At which pressure does the mean nearest-neighbour distance of InAgS2 (R-3m) reach 2.563 Å, within 0.005 Å? Runs with PBEsol in SIESTA answer this. Runs are restricted to 0, 4, 8 and 16 GPa, and the search is confined to these settings.

At 0 GPa, the first calculation gives 2.671 Å. It is known that pressure usually brings the atoms closer together. Because the current value is too high, the next run used 4 GPa and obtained 2.637 Å. A straight line through the last two runs reaches the target at about 12.7 GPa. The nearest available setting, 16 GPa, gives 2.564 Å. The target is met at 16 GPa, with 2.564 Å. That took three runs.